In this exercise we ask at which biaxial strain in the (0001) plane the mean nearest-neighbour distance of PbS (P6_3mc) reaches 2.719 Å, within 0.002 Å. We answer it with rev-vdW-DF2 calculations in VASP 6.6.1. For this exercise, a calculation can be done at -2, -1, 0, +1 and +2 %, but not in between or beyond these values.

Our first try is at -2 %, and it comes out at 2.688 Å. The value so far is too low. Since stretching a crystal usually moves its atoms apart, the next setting should be 0 %. It gives 2.703 Å. From the last two results, a straight line suggests about +2.1 %. So we try +2 %, the nearest available setting. The result is 2.720 Å. That is close enough to the target of 2.719 Å, and we can stop.